The goal is a density of 7.246 g/cm³, within 0.100 g/cm³. We test 8 crystals that contain aluminium one by one, using LDA in Quantum ESPRESSO.

Below, each candidate appears with its known mean atomic mass.

```
candidate  structure  mean atomic mass (u)
BaAl2AuGe       I4mm                 92.18
AlAgS2         I-42d                 49.74
Ti3AlC         Pm-3m                 36.52
AlRu2W       Heusler                103.24
BaLaAlO4        I4mm                 52.46
GaAlN2        Pmc2_1                 31.18
LiAlPBr          R3m                 36.20
TiAlN2         I-42d                 25.72
```

Earlier results for crystals that contain aluminium show that a higher mean atomic mass mostly goes with a higher density. This guides the choice. For LiAlPBr, the first candidate, the density is 2.663 g/cm³. Since this is too low, a crystal with a higher mean atomic mass is taken next: AlRu2W, with a mean atomic mass of 103.24 u, which gives 12.490 g/cm³. Since the value is too high, we try BaLaAlO4. Its mean atomic mass of 52.46 u is lower. The result is 6.656 g/cm³. Since the value is too low, we try BaAl2AuGe. Its mean atomic mass of 92.18 u is higher. The result is 7.199 g/cm³. The tolerance is met. The search is complete after four runs.